# Finding the pressure at which Al (fcc) reaches a target change in volume per atom

This search varies the pressure for Al (fcc) until its change in volume per atom comes within 0.400 % of -6.549 %. Each run uses PBE in VASP. Runs are possible only at 3, 6, 9 and 12 GPa.

Starting at 3 GPa, the calculation returns -3.471 %. The first run uses the setting at one end of the range and gives a value that is too high. Only settings on one side remain, so 6 GPa comes next. It gives -6.362 %. The value falls within the tolerance. No further run is needed.